For AlGaIn2O6 (P-6m2), the biaxial strain in the (0001) plane is sought at which the band gap comes to 3.046 eV within 0.010 eV. The runs use HSE06 in the unnamed code. Structural relaxation preceded these calculations and used PBE. Calculations are available only at the following settings: -1, 0, +1 and +2 %.

The search begins at 0 %, with a result of 3.223 eV. Since the value is too high and its trend unknown, a second run is made at −1 %. It yields 3.315 eV.

By a linear estimate, the target lies at about +1.9 %. The next run uses the nearest available setting, +2 %, and gives 3.041 eV. The result meets the target of 3.046 eV within the tolerance, so no further run is needed. The search took three runs.

The runs described above are listed below in the order in which they were made.

```
strain (%)  band gap (eV)
0                   3.223
−1                  3.315
2                   3.041
```